**Adjusting share of W replaced by In to reach a target volume per atom for W (bcc)**

Calculations with PET-MAD-S 1.6 in UPET 0.3.1 are used to find the share of W replaced by In that gives W (bcc) a volume per atom of 26.16 Å³, with a tolerance of 0.50 Å³. Runs are available at 0, 25, 50, 75 and 100 % and at no intermediate or further settings.

The run at 75 % is the first and gives 20.71 Å³. Because the value is too low and one point does not give the direction, the next run is at 50 %. The result is 17.97 Å³. The last step went in the wrong direction, so the next run is at 100 %, on the other side. It gives 26.42 Å³. This is within the tolerance, so the search ends after three runs. Interpolated between the calculated points, the setting for exactly 26.16 Å³ is about 98.9 %.